The task is to find the biaxial strain in the (001) plane that brings the volume per atom of BaSrTiPbO6 (Pmm2) to 14.36 Å³, within 0.02 Å³. Each run is a calculation with r2SCAN in VASP. The choice of setting is limited. A run can be made at 0, +0.8, +1.6 and +2.4 % only.

We begin at 0 %. The result is 14.13 Å³. So far the result is too low. It is known that stretching a crystal usually gives it more volume. The search therefore moves to +0.8 %. The value there is 14.25 Å³. A straight line through the last two runs reaches the target at about +1.53 %. The nearest available setting is +1.6 %. It gives 14.37 Å³. This lies within the tolerance of the target, so the search ends.